# Change in volume per atom screening across point defects in crystals that contain niobium

This section searches 11 point defects in crystals that contain niobium for one with a change in volume per atom of 2.761 % to within 0.200 %, calculating the change in volume per atom of each candidate in turn with r2SCAN+D3(BJ) in VASP.

Earlier calculations give the following values of the distance to the site's neighbours for the candidates.

```
candidate,crystal structure,defect,mean distance to neighbours (Å)
NbWSe2S2,P-6m2,12.5% Sb,2.8857
NbSeS,Pm,25% Bi,2.7985
NbS3,P-1,25% Zr,2.6227
NbMoSeS3,P3m1,"Br-doped, cell of 24 atoms",2.6219
NbMo3Se4S4,Pm,25% Sb,2.9000
NbW2MoSe8,Pmm2,12.5% Sb,2.8835
NbW3SeS7,P3m1,"Br-doped, cell of 36 atoms",2.6333
NbMo3Se8,P-6m2,"S-doped, cell of 36 atoms",2.4114
NbS2,R3m,14.3% Sb,2.6216
Nb2WMoS8,Pmm2,25% Bi,2.6499
Nb4Se3S5,P3m1,20% Cl,2.5420
```

In earlier results for point defects in crystals that contain niobium, distance to the site's neighbours and change in volume per atom mostly rise together, with a larger distance to the site's neighbours corresponding to a larger change in volume per atom. Candidates are chosen accordingly.

The first candidate is NbMo3Se4S4 with 25% Sb. Its change in volume per atom comes out as 3.126 %.

The value is above the target. The next candidate, NbW2MoSe8 with 12.5% Sb, has a smaller distance to the site's neighbours (2.8835 Å) and gives 2.739 %.

This meets the target within the tolerance, and the search among the crystals ends here.